**A search for a wanted band gap among crystals of four elements**

This search covers 12 crystals of four elements. The target band gap is 1.356 eV, with a tolerance of 0.200 eV. One candidate at a time is calculated with HSE06@PBE, using GPAW 26.7.0. The structures used here were not relaxed with the same method. Their relaxation had been done with PBE.

We know the mean atomic mass of each candidate in advance. The table shows these values.

```
candidate,structure,mean atomic mass (u)
Si3GePb4C8,I-4m2,67.6
SrLi2Nb2O7,Cmcm,33.3
AgAuAs2O6,C2/c,55.1
Sr2ZrHfO6,I4/m,54.1
NaLiSiH6,F-43m,7.1
Zn3CdTe2Se2,Cmm2,90.2
Y2TaNbO8,Immm,48.3
Ga2Tl2SeS3,Pm,90.4
K2NaAlF6,Fm-3m,24.2
MgCd2HgSe4,Pmm2,95.7
Ba2TaBiO6,R-3,76.1
ZnCdSeS,Cm,72.2
```

We use a rule from earlier results for crystals of four elements. In these crystals, the band gap mostly falls as the mean atomic mass rises. So a higher mean atomic mass points to a smaller band gap.

ZnCdSeS is the first candidate. It gives a band gap of 1.904 eV. The result is too high. The search moves to a higher mean atomic mass. The next candidate is Ba2TaBiO6, at 76.1 u. It yields 3.790 eV. With Ba2TaBiO6, the value moved the wrong way. The rule of thumb does not hold here. The mean atomic mass alone does not decide the result. We continue. Since the result is too high, the next candidate has a higher mean atomic mass. It is Ga2Tl2SeS3, whose mean atomic mass is 90.4 u. The calculation gives 1.658 eV. The value is too high. We therefore choose a crystal with a higher mean atomic mass. That crystal is MgCd2HgSe4, with 95.7 u. It gives 1.236 eV. The value meets the target of 1.356 eV. The search ends with this crystal.